### Tuning the strain along [111] under uniaxial stress to reach a chosen volume per atom in BP (zinc blende)

The goal is a volume per atom of 11.842 Å³ for BP (zinc blende), within 0.010 Å³. We look for the strain along [111] under uniaxial stress that gives it. The runs use WC in SIESTA. There are runs at -0.75, 0, +0.75 and +1.5 %. Those are the only settings we can use.

The search begins at 0 %, which gives 11.777 Å³. Right now we are too low. From physics, stretching a crystal usually gives it more volume. So the next run should use +0.75 %. That run gives 11.848 Å³. That is close enough to the target. The search took two runs. Exactly 11.842 Å³ would lie near +0.687 %. That follows from interpolating between the runs.